The band gap of crystals of space group P-4m2: a search for a wanted value

We now ask which of 10 crystals of space group P-4m2 has a band gap of 2.24 eV, within 0.20 eV. The band gap is calculated with mBJ in VASP, one candidate at a time. All structures had first been relaxed with PBEsol, and the calculations were then done on those structures.

We already know the mean atomic mass of each crystal, and the table gives these values.

| candidate | mean atomic mass (u) |
|---|---|
| Li4Zr2SiGeO10 | 26.2 |
| MgZnO2 | 30.4 |
| GeSnC2 | 53.8 |
| MgZnCd2O4 | 47.3 |
| Li4Hf2SiGeO10 | 35.9 |
| HgCdTe2 | 142.1 |
| Zr2HfSiO8 | 43.1 |
| Ga2AsN | 57.1 |
| Ga2SbAs | 84.0 |
| ScTaO4 | 48.3 |

For crystals of space group P-4m2, earlier results suggest a simple trend: the mean atomic mass and the band gap tend to move in opposite directions, so a higher mean atomic mass mostly means a smaller band gap. We let this trend guide the search. The calculation for Li4Hf2SiGeO10 comes first and gives 6.61 eV. Since the value is too high, the next candidate should have a higher mean atomic mass. We take Ga2SbAs, with 84.0 u, which gives 0.75 eV. We are below the target, and a crystal with a lower mean atomic mass comes next: Ga2AsN, at 57.1 u. Its result is 0.00 eV. This result for Ga2AsN lies further from the target, which the rule of thumb did not predict. So the mean atomic mass is only part of the picture, and we carry on. We are below the target, and a crystal with a lower mean atomic mass comes next: Zr2HfSiO8, at 43.1 u. Its result is 3.24 eV. From a linear estimate based on the last two runs, the target should lie at a mean atomic mass near 47.4 u. The closest candidate left is MgZnCd2O4, with 47.3 u. Its result is 2.10 eV. This crystal is the one we were looking for, so the search ends here.